We screened 13 crystals that contain molybdenum for a formation energy of -0.86 eV/atom, within 0.02 eV/atom, by calculating one candidate at a time with PBE+D3(BJ) in GPAW 26.7.0. Prior calculations supplied the mean nearest-neighbour distance for the candidates, which is tabulated as follows.

| candidate | structure | mean nearest-neighbour distance (Å) |
|---|---|---|
| NbMo3Se8 | Pmm2 | 2.54 |
| W2MoSe2S4 | Cm | 2.43 |
| TiWMo2Se8 | P-6m2 | 2.53 |
| W3MoSe6S2 | P3m1 | 2.49 |
| NbWMo2Se8 | Pmm2 | 2.54 |
| Ta2WMoS8 | Cm | 2.42 |
| MoTeSe | P6_3mc | 2.59 |
| TaW2MoSe8 | P3m1 | 2.55 |
| ReMo2SnS8 | P3m1 | 2.44 |
| Mo2Se3S | C2/m | 2.46 |
| W2Mo2Te7Se | Pm | 2.69 |
| MoTeSe | P-6m2 | 2.62 |
| ReMo3Te3S5 | Cm | 2.47 |

Among crystals that contain molybdenum, a larger mean nearest-neighbour distance had mostly gone with a higher formation energy in earlier results, and this was used to select the next candidate. The search started with ReMo3Te3S5 and obtained -0.58 eV/atom. As the result was too high, Ta2WMoS8 followed, with a smaller mean nearest-neighbour distance of 2.42 Å. It gave -1.08 eV/atom. Drawing a straight line through the last two results gave an estimated mean nearest-neighbour distance of about 2.44 Å. The closest remaining candidate was ReMo2SnS8, with 2.44 Å, which gave -0.60 eV/atom. A straight line through the last two results placed the target at a mean nearest-neighbour distance of about 2.43 Å. Of the remaining candidates, W2MoSe2S4 came closest, with 2.43 Å, and gave -0.86 eV/atom. This value fell within the tolerance, so the crystal was accepted and the search was concluded.